We determine at what pressure the c-axis product of resistivity and mean free path of AuSn (NiAs type) comes to 12.009 ×10⁻¹⁶ Ω m² within a tolerance of 0.020 ×10⁻¹⁶ Ω m². The calculations are carried out with PBEsol in VASP 6.6.1. Runs are available at 0, 1, 2 and 4 GPa and at no other setting.

A first calculation at 2 GPa gives a value of 11.881 ×10⁻¹⁶ Ω m². This value is too low, and since a single run does not show which way to go, a second run is made at 1 GPa. It gives 11.945 ×10⁻¹⁶ Ω m².

From a straight line through the last two points, the target should lie at about 0.0 GPa. The closest setting that can be used is 0 GPa, which yields 12.005 ×10⁻¹⁶ Ω m². This lies within the tolerance around the target of 12.009 ×10⁻¹⁶ Ω m², so the search ends here after three runs.